C (P6_3/mmc): biaxial strain in the (0001) plane required for a given minimum direct gap

The biaxial strain in the (0001) plane is sought at which C (P6_3/mmc) has a minimum direct gap of 5.03 eV (tolerance 0.02 eV). Runs are done with RPBE in GPAW 26.7.0. Only -0.8, 0, +0.8 and +1.6 % are available as settings for the runs.

A first run at 0 % gives a value of 4.95 eV. Below target. A run at +0.8 % is added to determine the direction and returns 4.83 eV. A straight line through the last two runs reaches the target at about -0.53 %. The nearest available setting, -0.8 %, gives 5.07 eV. Outcome: no setting found. The results for the neighbouring settings -0.8 % and 0 % enclose the target, 5.03 eV, but each lies outside the tolerance. Of the two, -0.8 % comes closest with 5.07 eV, and interpolating linearly gives the target at roughly -0.53 %.